## Selecting from crystals of three elements by maximum zone-centre phonon frequency without LO shift

Among 14 crystals of three elements, the search is for one with a maximum zone-centre phonon frequency without LO shift of 242.43 cm⁻¹ within 10.00 cm⁻¹, using PBEsol calculations in GPAW 26.7.0, one candidate at a time.

The table below lists the bulk modulus for each candidate, taken from earlier calculations.

```
candidate	bulk modulus (GPa)
Mg4GeSn (P4/mmm)	48.10
Al3Sb2As (I-4m2)	59.20
SrMgS2 (P4/mmm)	61.07
RbSnAs (P6_3mc)	27.56
NaLiH2 (P4/mmm)	29.96
Ta2NbP3 (P-62m)	210.74
TaNbN2 (Pmm2)	351.07
BeCd2Se3 (P3m1)	56.79
AlInBi2 (P-4m2)	39.79
Ti2AlB (P6_3/mmc)	117.11
HfNbN2 (Pmm2)	294.39
PbClF (P4/nmm)	57.90
CaMgTe2 (P3m1)	30.10
AlGaAu (P4mm)	100.77
```

The choice draws on earlier results for crystals of three elements: those with a higher bulk modulus mostly show a higher maximum zone-centre phonon frequency without LO shift.

First in line is PbClF, whose maximum zone-centre phonon frequency without LO shift is 286.50 cm⁻¹. Too high. Next comes AlInBi2, whose bulk modulus is lower, at 39.79 GPa, and its result is 270.77 cm⁻¹. This is too high, so a crystal with a lower bulk modulus is next: RbSnAs, with 27.56 GPa. It gives 211.09 cm⁻¹. This is too low, so a crystal with a higher bulk modulus is next: CaMgTe2, with 30.10 GPa. It gives 244.33 cm⁻¹. Thus the crystal being looked for is found after four runs.